This section identifies which of 10 crystals that contain copper reaches a density of 10.8 g/cm³ to within 0.2 g/cm³. Each candidate is calculated in turn with EAM in LAMMPS.

The table below gives the known mean atomic mass for every candidate.

```json
[
  {"candidate": "CoNi2Cu2", "structure": "I4/mmm", "mean atomic mass (u)": 60.7},
  {"candidate": "Al2Cu3Ag3", "structure": "R-3m", "mean atomic mass (u)": 71.0},
  {"candidate": "CoCuAu", "structure": "P3m1", "mean atomic mass (u)": 106.5},
  {"candidate": "AlCu8", "structure": "I4/mmm", "mean atomic mass (u)": 59.5},
  {"candidate": "Al2Co2Cu", "structure": "R-3m", "mean atomic mass (u)": 47.1},
  {"candidate": "Al3Cu2", "structure": "Immm", "mean atomic mass (u)": 41.6},
  {"candidate": "CoCu", "structure": "P4/mmm", "mean atomic mass (u)": 61.2},
  {"candidate": "Cu7Pd", "structure": "Pmm2", "mean atomic mass (u)": 68.9},
  {"candidate": "Co2Cu", "structure": "I4/mcm", "mean atomic mass (u)": 60.5},
  {"candidate": "Co3Cu5", "structure": "P-6m2", "mean atomic mass (u)": 61.8}
]
```

Among crystals that contain copper, a higher mean atomic mass mostly goes with a higher density, according to earlier results. The search uses this trend. The calculation begins with Al3Cu2 and yields 5.2 g/cm³. The value is too low. We therefore turn to Al2Cu3Ag3, whose mean atomic mass is higher at 71.0 u, and obtain 7.7 g/cm³. Since the result falls short of the target, the next candidate has a higher mean atomic mass. This is CoCuAu (106.5 u), which gives 13.0 g/cm³. The results indicate that the wanted crystal should have a mean atomic mass between 71.0 u and 106.5 u, in line with the rule used to select candidates. None of the candidates not yet computed lies in this range. The closest value obtained was 13.0 g/cm³, for CoCuAu, with 10.8 g/cm³ as the target. The search comprised three runs in total.